Here the biaxial strain in the (10-10) plane is varied until the band gap of CdS (P6_3mc) comes to 0.966 eV, allowing 0.005 eV either way. Each run is a PBEsol calculation in GPAW. Of all the settings one might want, only 0, +0.5, +1 and +1.5 % can actually be computed.

A first run at 0 % comes out at 1.004 eV. At an end of the range, the first value was too high. There is nothing further out to try, so the search steps inward to +1 %, where the value is 0.934 eV. The linear estimate from the last two runs is about +0.54 %. The nearest setting I can use is +0.5 %, and it gives 0.969 eV. That counts as a match for the target, and the search is finished after three runs.

Below is a summary of the runs discussed so far, listed in the order they were done.

| strain (%) | band gap (eV) |
|---|---|
| 0 | 1.004 |
| 1 | 0.934 |
| 0.5 | 0.969 |